Using PBEsol in VASP 6.6.1, we calculate the formation energy of 11 crystals that contain tantalum one by one until a value of -0.5274 eV/atom, within 0.0800 eV/atom, is found.

Earlier calculations provide the mean nearest-neighbour distance of every candidate. These values are collected in the following table.

| candidate | mean nearest-neighbour distance (Å) |
|---|---|
| Ta4RuN5 (P-6m2) | 2.17 |
| TiTaSi2Ge2 (C2) | 2.57 |
| HfTa2Si6 (C222) | 2.59 |
| Ta2NbW2C5 (C2/m) | 2.18 |
| TaRuSb (half-Heusler) | 2.65 |
| TaWGe4 (Cmmm) | 2.71 |
| ErTaS2O2 (R-3m) | 2.26 |
| ScTaInAs (Pmmn) | 2.62 |
| TaTlO3 (Pbcm) | 1.99 |
| Ca2LaTaO6 (I4/m) | 2.12 |
| TaAl2 (P6_422) | 2.71 |

For crystals that contain tantalum, earlier results indicate that the formation energy is mostly higher where the mean nearest-neighbour distance is larger. The choice of candidates follows this trend. For TaRuSb, the first candidate, the calculation yields -0.3628 eV/atom. Since the value is too high, we choose ScTaInAs, which has a smaller mean nearest-neighbour distance of 2.62 Å. The calculation yields -0.2927 eV/atom. With ScTaInAs the value moves away from the target, which shows that the mean nearest-neighbour distance is not the only factor. We carry on with the search. Since the value is too high, we choose TiTaSi2Ge2, which has a smaller mean nearest-neighbour distance of 2.57 Å. The calculation yields -0.4951 eV/atom. This value lies within the tolerance of the target, so this crystal is the one we were looking for.